### The density of SrW2O6 (C2/m) as a function of biaxial strain in the (001) plane, and where it meets the target

The aim here is a density of 7.337 g/cm³ for SrW2O6 (C2/m), accurate to 0.006 g/cm³, and the setting to vary is the biaxial strain in the (001) plane. All runs use PBEsol in the unnamed code. The calculations are limited to a fixed set of settings, namely -1.5, -1, -0.5 and 0 %, and no values in between are available.

Starting at -0.5 %, we find 7.382 g/cm³.

The value so far is too high. Since stretching a crystal usually lowers its density, the next setting should lie on the side this indicates, and so we take 0 %, which gives 7.341 g/cm³. The result is close enough to the target of 7.337 g/cm³, and no further runs are needed.